The question addressed by these PBE calculations in Quantum ESPRESSO is at which pressure the lattice parameter c of Ti2CS (P6_3/mmc) equals 11.2581 Å, within a tolerance of 0.0070 Å. Runs can be performed at 0, 2, 4 and 8 GPa, and at no settings in between.

The search begins at 2 GPa, with a result of 11.2210 Å. At this point the result is too low. It is known that pressure usually shortens the lattice parameters. This points the search toward 0 GPa, where the value is 11.2586 Å. That value is close enough to the target of 11.2581 Å, and no further runs are needed. An interpolation between the calculated points places the exact value of 11.2581 Å at about 0.03 GPa.